The target is an elastic constant C13 of 129 GPa, with a tolerance of 4 GPa, among 10 crystals of space group P3m1. Each candidate is calculated in turn with MACE-MPA-0 in MACE. Listed below is the mean nearest-neighbour distance of the candidates, as found in earlier calculations.

| candidate | mean nearest-neighbour distance (Å) |
|---|---|
| TiNb2SiC4 | 2.00 |
| CoNi2Ru | 2.50 |
| FeMoBiP | 2.46 |
| LiSbS2 | 2.50 |
| AlBN2 | 1.64 |
| NbCrN2 | 1.92 |
| Hg4TeSe2S | 2.70 |
| In4Co3Au | 2.62 |
| AlCuAg | 2.62 |
| Si3Sn2C3 | 1.98 |

Among crystals of space group P3m1, a larger mean nearest-neighbour distance has mostly gone with a lower elastic constant C13 in earlier results, and the search uses this as a guide. First in line is FeMoBiP, with an elastic constant C13 of 67 GPa. The result falls short of the target. Moving to a smaller mean nearest-neighbour distance, the next candidate is NbCrN2 (1.92 Å), which gives 130 GPa. The search ends here, since this crystal meets the target of 129 GPa.